I searched for the biaxial strain in the (0001) plane at which the calculated strain normal to the plane of Bi2S3 (R-3m) equals 0.780 % within 0.200 %. All runs used PET-MAD-S 1.6+D3(BJ) in UPET. Only a fixed set of settings could be run, namely -1.5, -0.75, +0.75 and +1.5 %.

I began at +0.75 %, which gave −0.782 %. The last result was too low, and because a crystal that is stretched in a plane usually gets thinner across it, the following run used −1.5 %. It returned 1.526 %. A straight line through the last two runs reaches the target at about −0.77 %. The nearest available setting is −0.75 %, and it gave 0.771 %. Since this value lies within the tolerance, no further runs were needed, and the search took three runs in total.